The aim is to find, among 12 crystals of space group C2/m that contain silicon, a crystal with a volume per atom of 16.12 Å³, to within 0.20 Å³. Each candidate is calculated in turn with PBEsol in VASP.

Known values of the mean atomic mass for the candidates:

| candidate | mean atomic mass (u) |
|---|---|
| TaVSi4 | 57.37 |
| Co3PtSi8 | 49.71 |
| ZrHfCo4Si4 | 61.78 |
| ZrSiO4 | 30.55 |
| TiSiO4 | 23.32 |
| HfSiO4 | 45.10 |
| SiSnPb | 118.00 |
| SrHfRu4Si4 | 78.27 |
| ZrSiGe2O8 | 32.71 |
| Cd4SiSnO8 | 51.74 |
| Y2SiGeO7 | 35.50 |
| W2MoSi6 | 70.24 |

I rely on a trend from earlier results for crystals of space group C2/m that contain silicon: those whose mean atomic mass is higher mostly have a volume per atom that is larger.

I start with ZrSiGe2O8, which gives 9.76 Å³. Below the target, so the next candidate should have a higher mean atomic mass. W2MoSi6, at 70.24 u, gives 13.35 Å³. The result is below the target. Next is SrHfRu4Si4, whose mean atomic mass is higher at 78.27 u. It gives 16.15 Å³. This is the crystal I was looking for, so the search ends here.